We seek the biaxial strain in the (010) plane at which Ta2VW3C6 (Cm) has a volume per atom of 10.136 Å³ (tolerance 0.030 Å³). The volume per atom is calculated with r2SCAN, using VASP. The runs are restricted to -3, -2, -1 and 0 %, and no other settings are available.

At 0 % the result is 10.636 Å³. At present the value is too high. It is known that stretching a crystal usually gives it more volume, so the search moves to -1 %. This gives 10.463 Å³. A straight line through the two latest results meets the target near -2.9 %, so the next run is at -3 %: 10.127 Å³. That lies within the tolerance, and the search is complete after three runs.